## Finding the biaxial strain in the (001) plane that gives ScAlO3 (C2/m) a chosen density

Calculations with rigid-ion Morse, run in LAMMPS, can tell us at which biaxial strain in the (001) plane the density of ScAlO3 (C2/m) comes to 3.653 g/cm³, within a tolerance of 0.010 g/cm³. It helps to keep in mind that the calculations cover just 0, +1.5, +3 and +4.5 %, and nothing beyond these settings.

At +3 %, the starting point, the result is 3.509 g/cm³. It is known that stretching a crystal usually lowers its density. Because the result obtained so far is too low, the next run uses 0 %, and it yields 3.655 g/cm³. This is close enough to the target of 3.653 g/cm³, so the search stops after two runs.